I want to know at which biaxial strain in the (0001) plane the mean nearest-neighbour distance of MgZnO2 (P3m1) comes to 1.964 Å, within 0.001 Å. To find out, I run PBEsol calculations in VASP 6.6.1. The settings at which I am able to carry out runs are -1.5, -0.75, 0, +0.75 and +1.5 %.

I start with a run at -0.75 % and obtain 1.968 Å.

My result is too high at this point. Since stretching a crystal usually moves its atoms apart, the next setting should be -1.5 %. It gives 1.962 Å. Neither -1.5 % nor -0.75 % gives a result within the tolerance, although the target of 1.964 Å lies between them and no setting is available in between. The closest is -1.5 % with 1.962 Å. Interpolating linearly, I estimate that the target is reached at about -1.25 %.